The target is a maximum zone-centre phonon frequency without LO shift of 202.5 cm⁻¹, with a tolerance of 20.0 cm⁻¹. There are 10 crystals of space group P3m1 to choose from. Each maximum zone-centre phonon frequency without LO shift comes from a PET-OMAD-S calculation in UPET. Each candidate has a known bulk modulus from previous calculations. The table shows these values.

```
candidate,bulk modulus (GPa)
Zn3HgTe4,45.67
Al2InAs3,62.05
TaSi7C8,210.16
BeCd2Te2Se,45.85
AlIn2AsP2,65.36
Al3Ga5As5N3,86.54
ZrNb3Al2C2,148.64
WMoC,283.73
Ag9Pd5,135.29
GeSn4C,54.35
```

Earlier results for crystals of space group P3m1 show a trend. Those with a higher bulk modulus mostly have a higher maximum zone-centre phonon frequency without LO shift. This trend guides the choice of candidates.

The search starts with ZrNb3Al2C2. The result is 643.2 cm⁻¹.

This is too high. So a crystal with a lower bulk modulus is next: Zn3HgTe4, with 45.67 GPa. It gives 191.6 cm⁻¹.

This matches the target of 202.5 cm⁻¹ within the tolerance. The search ends with this crystal.